Among 12 films with (11-20) faces, a crystal with an electron affinity of 3.452 eV, within 0.070 eV, is sought. Candidates are calculated one after another with PBE+rVV10L, using VASP. The geometries were not optimized with the present method. They had been relaxed with PBEsol in advance. The table below lists the band gap of each candidate, as obtained in earlier calculations.

<table>
<tr><th>candidate</th><th>crystal structure</th><th>film</th><th>band gap (eV)</th></tr>
<tr><td>SiC3(11-20)</td><td>R3m</td><td>5.6 Å</td><td>0.457</td></tr>
<tr><td>MgTiBi2O6(11-20)</td><td>R-3</td><td>11.3 Å</td><td>1.970</td></tr>
<tr><td>Sn3Te2Se(11-20)</td><td>P-3m1</td><td>8.7 Å</td><td>0.443</td></tr>
<tr><td>PtTeS(11-20)</td><td>P3m1</td><td>3.8 Å</td><td>0.659</td></tr>
<tr><td>SrMg4PbC2O2(11-20)</td><td>–</td><td>8 Å, Pb at the surface</td><td>0.528</td></tr>
<tr><td>InN(11-20)</td><td>wurtzite</td><td>7.1 Å</td><td>0.524</td></tr>
<tr><td>ZrSiC2(11-20)</td><td>R3m</td><td>8.2 Å</td><td>0.757</td></tr>
<tr><td>MgSnN2(11-20)</td><td>R3m</td><td>6.8 Å</td><td>0.420</td></tr>
<tr><td>BeGeAs2(11-20)</td><td>R3m</td><td>7.6 Å</td><td>0.223</td></tr>
<tr><td>InAlN2(11-20)</td><td>P3m1</td><td>9.9 Å</td><td>1.022</td></tr>
<tr><td>Ge(11-20)</td><td>P6_3/mmc</td><td>10.0 Å, H-capped</td><td>1.035</td></tr>
<tr><td>Pb2SeS(11-20)</td><td>P3m1</td><td>10.1 Å</td><td>1.420</td></tr>
</table>

Earlier results for films with (11-20) faces show that those with a larger band gap mostly have a smaller electron affinity. This guides the choice of candidates.

The first calculation concerns MgSnN2(11-20). Its electron affinity comes out at 4.680 eV. The result lies above the target. Moving to a larger band gap, the next candidate is Pb2SeS(11-20) (1.420 eV), which gives 2.977 eV. From the last two results, a straight line gives a band gap of about 1.141 eV as the estimate for the target. The candidate closest to it among those remaining is Ge(11-20) (1.035 eV), for which the calculation gives 3.444 eV. This satisfies the tolerance, so the crystal is the one sought. The search required three runs in total.